Our target is a shear modulus of 57.84 GPa for MgBi2O6 (P4_2/mnm), within 2.00 GPa, and the setting to vary is the share of Bi replaced by Sb. Each run is a SevenNet-l3i5 calculation in SevenNet. The calculations can only be run at a fixed set of settings, however: 0, 25, 50, 75 and 100 %.

The opening run is made at 0 % and returns 51.63 GPa. The search began at an extreme setting, and the result came out too low. That leaves settings on one side only. Trying 50 % next gives 66.91 GPa.

A straight line through the last two runs reaches the target at about 20 %. The nearest available setting is 25 %, which gives 58.50 GPa. The result is within the tolerance, so the search finishes after three runs.